Screening crystals that contain selenium for a given minimum direct gap

Among 13 crystals that contain selenium, we look for a minimum direct gap of 1.464 eV, within 0.100 eV. The minimum direct gap of each candidate is calculated in turn, with LDA in GPAW. Keep in mind that the structures were not relaxed with the same method: the relaxation was done with r2SCAN. For every candidate we already know the mean atomic mass, as the following table shows.

```
candidate       structure  mean atomic mass (u)
Cd5PbSe3S3             Cm                 91.86
SnPb2Te2Se          P-3m1                144.55
CaSeO4               Cmcm                 30.51
Pb6Te5Se            P-3m1                163.35
Na2SeO4              Cmcm                 26.99
Be3Cd3SeS5           P3m1                 50.29
Li3AlGa2Se3S3          Cm                 43.36
Pb3Te2Se             C2/m                159.30
AgBSe2              I-42d                 69.16
ScAgSe2        P2_12_12_1                 77.69
SiSe2              C222_1                 62.01
Pb2TeSe              P4mm                155.24
BaHgGeSe4            Ama2                103.78
```

Earlier results for crystals that contain selenium suggest a trend: a higher mean atomic mass usually comes with a smaller minimum direct gap. The choice of candidates follows this trend.

Our first calculation is for Pb6Te5Se, with a result of 0.599 eV. Since we are below the target, we move to a lower mean atomic mass. The candidate is SnPb2Te2Se (144.55 u), and it gives 0.301 eV. The result for SnPb2Te2Se moved away from the target, against the rule of thumb. So mean atomic mass is not all that counts, and we carry on with the search. To bring the result up, we pick a crystal with a lower mean atomic mass, namely BaHgGeSe4 at 103.78 u. The calculation gives 1.238 eV. A straight line through the last two results puts the target at a mean atomic mass of about 93.95 u. Of the candidates left, Cd5PbSe3S3 comes nearest, with 91.86 u, and it gives 1.001 eV. Here the rule of thumb fails: Cd5PbSe3S3 takes us further from the target. The mean atomic mass alone does not decide the result, but we continue. We fell short, so next comes AgBSe2, whose mean atomic mass of 69.16 u is lower. Its result is 1.468 eV. That is within the tolerance, so this crystal is the one we wanted.